# Biaxial strain in the (001) plane needed for a chosen density in Si3GeO8 (C2)

Target: a density of 2.894 g/cm³ for Si3GeO8 (C2), within 0.010 g/cm³. I vary the biaxial strain in the (001) plane and calculate with SCAN, using VASP 6.6.1. My choice is limited to -2.4, -1.2, 0, +1.2 and +2.4 %.

The first run, at 0 %, gives 2.798 g/cm³. So far the result is too low. I know that stretching a crystal usually lowers its density. That points to −1.2 %, and there I got 2.862 g/cm³. The last step went the right way, only not far enough. At −2.4 % the result is 2.932 g/cm³. Neither −2.4 % nor −1.2 % is within the tolerance, although the target falls between their results. Closest: −1.2 %, giving 2.862 g/cm³. Linear interpolation puts 2.894 g/cm³ at about −1.7 %.

The runs described above, in the order they were made:

```
strain (%)  density (g/cm³)
0                     2.798
−1.2                  2.862
−2.4                  2.932
```